Sought: the strain along [0001] under uniaxial stress that gives MgSiSbN (P3m1) a uniaxial stress of 1.3 GPa ± 0.2 GPa. Method: PBEsol. Program: Quantum ESPRESSO. Calculations are available only at -2, -1, +1 and +2 %.

Run 1: +1 %, result 1.0 GPa. It is known that more stretching needs more tensile stress. As the value so far is too low, the search continued with +2 %. The result was 1.8 GPa. No available setting reaches 1.3 GPa within the tolerance. The two results that enclose it come from the neighbouring settings +1 % and +2 %. +1 % is the closer one, with 1.0 GPa. Linear interpolation places the target at about +1.4 %.